# Selecting among crystals that contain tantalum by minimum direct gap

We seek, among 10 crystals that contain tantalum, a crystal whose minimum direct gap is 2.50 eV, to within 0.10 eV. Candidates are calculated one after another with HSE06 in VASP 6.6.1. The table below lists the volume per atom of each candidate, as known from earlier calculations.

```
candidate              volume per atom (Å³)
Ba2TaAlO6 (Fm-3m)                    12.587
TaIrGe (half-Heusler)                17.733
MgTaVO6 (Cm)                         11.710
Ta2ZnO6 (P4_2/mnm)                   11.517
ScTaPb2O6 (Fm-3m)                    13.436
Ta2O5 (C2/m)                         18.045
LiTaO3 (R3c)                         10.512
KTaO3 (Cmmm)                         13.396
TaIrSn (half-Heusler)                19.614
TaIrSi (half-Heusler)                17.116
```

Among crystals that contain tantalum, a larger volume per atom has in earlier results mostly gone together with a smaller minimum direct gap. The search draws on this tendency.

1. We begin with Ba2TaAlO6, which gives 5.19 eV.
2. The result exceeds the target. We therefore turn to TaIrSn, whose volume per atom of 19.614 Å³ is larger. Its value is 2.35 eV.
3. Too low a result points to a crystal with a smaller volume per atom. The choice is TaIrGe, with 17.733 Å³. It yields 2.50 eV.

The result falls within the tolerance around the target. This crystal is therefore the one looked for, found after three runs.